A crystal with the wanted Debye temperature among crystals of three elements

Which of these 9 crystals of three elements has a Debye temperature of 752.8 K, within 10.0 K? I calculated the Debye temperature one candidate at a time with PBEsol+U in VASP 6.6.1.

For each candidate, the volume per atom from earlier calculations is as follows.

| candidate | structure | volume per atom (Å³) |
|---|---|---|
| Zn2TeSe | P3m1 | 24.43 |
| CuAgSe | Cmcm | 19.15 |
| FeAsI | Pmn2_1 | 18.98 |
| ScNiP | half-Heusler | 14.39 |
| PbTiO3 | cubic perovskite | 12.30 |
| TiSiO4 | I-4m2 | 10.26 |
| FeSbI | Pmn2_1 | 21.52 |
| HgZnTe2 | P-4m2 | 30.91 |
| ScNiBi | half-Heusler | 19.09 |

Among crystals of three elements, a larger volume per atom has mostly gone with a lower Debye temperature in earlier results, so the search uses that as a guide.

First candidate: HgZnTe2. Its Debye temperature comes out at 171.5 K. The result is below the target, so the next candidate should have a smaller volume per atom. TiSiO4 has 10.26 Å³ and comes out at 754.4 K. This result fits, so this crystal is the answer and the search ends.